**Which of the crystals of three elements reaches the wanted electronic permittivity**

Which of 14 crystals of three elements has an electronic permittivity of 7.053, within 0.200? The electronic permittivity is calculated with PBEsol in VASP, one candidate at a time. The minimum direct gap of each candidate is known from earlier calculations:

```
candidate         structure  minimum direct gap (eV)
Si2CO6                   C2                     6.29
Mg6ZnO7                R-3m                     3.47
Li4HN                I4_1/a                     2.30
HfSO                  P2_13                     3.46
LuGaO3                 R-3c                     3.76
ZnIn2S4                 I-4                     1.53
MgZn5Se6               P3m1                     1.33
RbZnF3     cubic perovskite                     5.10
ZrSnS4                  I-4                     1.51
KAgO2                  Cmcm                     1.44
Si2CO6                 C222                     6.02
HfTi3O8                C222                     2.27
Ca4PdO6                R-3c                     1.85
BaZrO3               I4/mcm                     3.11
```

Previous results for crystals of three elements suggest a link: a larger minimum direct gap mostly comes with a lower electronic permittivity. The choice of candidates follows this.

First comes ZnIn2S4, with an electronic permittivity of 6.397. Too low. The search moves to a smaller minimum direct gap and takes MgZn5Se6 (1.33 eV). Its result is 6.931. MgZn5Se6 gives 6.931, which meets the target. The search needed two runs.